Biaxial strain in the (100) plane as a control of the density in NbAl5AgW2 (Fmm2)

The aim is the biaxial strain in the (100) plane that brings the density of NbAl5AgW2 (Fmm2) to 8.072 g/cm³ within 0.007 g/cm³. The calculations use r2SCAN in VASP 6.6.1. Calculations are available only at -1, -0.5, 0, +0.5 and +1 %.

We begin at -1 %, which gives 8.215 g/cm³.
The value so far is too high. Since stretching a crystal usually lowers its density, the next run used 0 %, which gave 8.145 g/cm³.
A straight line through the last two runs reaches the target at about +1.04 %. The nearest available setting, +1 %, gives 8.071 g/cm³.
The target of 8.072 g/cm³ is thus met within the tolerance, and the search stops here.